Which share of Cd replaced by Zn gives Cd2BrCl3 (P3m1) a volume per atom of 22.26 Å³? The tolerance is 0.20 Å³. Runs with PBE+D3(BJ) in the unnamed plane-wave code settle this. The permitted settings are 0, 25, 50, 75 and 100 %. Runs at other settings are not possible.

The first run, at 75 %, gives 23.19 Å³.

The value is too high. One run gives no direction. The second run, at 100 %, yields 22.27 Å³.

This is close enough to the target. No further runs are needed.